Calculations with r2SCAN in VASP 6.6.1 were used to find the biaxial strain in the (001) plane at which the volume per atom of GaAlAs2 (Cm) is 22.81 Å³, within 0.04 Å³. The setting can only take the values -1, 0, +1 and +2 %.

At +1 % the result is 23.11 Å³.

The last value is too high, and stretching a crystal usually gives it more volume. The next setting is therefore 0 %, with a result of 22.82 Å³. The target was 22.81 Å³, and this result is within the tolerance, which ends the search.